## Finding the strain along [11-20] under uniaxial stress that sets the uniaxial stress of SiGe (wurtzite)

At which strain along [11-20] under uniaxial stress does the uniaxial stress of SiGe (wurtzite) reach 3.26 GPa, within 0.40 GPa? Calculations with PBEsol in VASP 6.6.1 answer this. Only the values -2.4, -1.2, +1.2 and +2.4 % can be sampled in the calculations.

The first run, at −2.4 %, gives −3.89 GPa. The value so far is too low. We know that more stretching needs more tensile stress. The next run therefore used −1.2 %. It gave −1.90 GPa. A linear estimate from the last two runs puts the target near +1.9 %. The closest setting is +2.4 %. It gives 3.42 GPa. This is within the tolerance of the target. The search ends here.

Below is the full list of runs, in the order in which they were made.

<table>
<tr><th>strain (%)</th><th>uniaxial stress (GPa)</th></tr>
<tr><td>−2.4</td><td>−3.89</td></tr>
<tr><td>−1.2</td><td>−1.90</td></tr>
<tr><td>2.4</td><td>3.42</td></tr>
</table>